Calculations with LAK in VASP are used to find the pressure that brings the band gap of ZrTiO4 (R-3m) to 2.358 eV, within 0.008 eV. The crystal structures had been relaxed beforehand with r2SCAN. Calculations can be done at 0, 5, 10 and 20 GPa and at no other setting.

The search begins at 0 GPa, with a result of 2.277 eV. A value that is too low at the outermost setting leaves a single direction open. The search therefore continues with 5 GPa and obtains 2.320 eV. By a linear estimate from the last two runs, the target lies at about 9.4 GPa. The next run is at 10 GPa, the nearest available setting, and gives 2.361 eV. That meets the target: at 10 GPa the value is 2.361 eV, after three runs.